Using BLYP in VASP, runs at several settings of the biaxial strain in the (001) plane are made until the density of BN (zinc blende) lies within 0.010 g/cm³ of 3.517 g/cm³. The available settings are limited to -2, -1, 0, +1 and +2 %.

The first run, at 0 %, gives 3.401 g/cm³.

So far the value is too low. The next setting, −1 %, is chosen on the side indicated by the fact that stretching a crystal usually lowers its density, and it gives 3.456 g/cm³.

The last two runs, joined by a straight line, point to about −2.1 %. At −2 %, the nearest available setting, the result is 3.514 g/cm³.

This run is within the tolerance, and the search concludes after three runs.